Using LDA in VASP, I searched for the share of La replaced by Lu at which La3YO6 (Pm) has a density of 7.6 g/cm³, with a tolerance of 0.1 g/cm³. For this part of the report, the only settings that could be modelled were 0, 33.3, 66.7 and 100 %.

The search began with a run at 0 %, giving 6.7 g/cm³.

The first run used the setting at one end of the available range, and the value it gave was too low. This meant that only the settings on one side of it were left to try, so the next run used 66.7 %, which gave 8.5 g/cm³.

A straight line through the last two runs reaches the target at about 33 %. The nearest available setting is 33.3 %, which gives 7.6 g/cm³.

Since this is within the tolerance, the search stopped at this point, having taken three runs.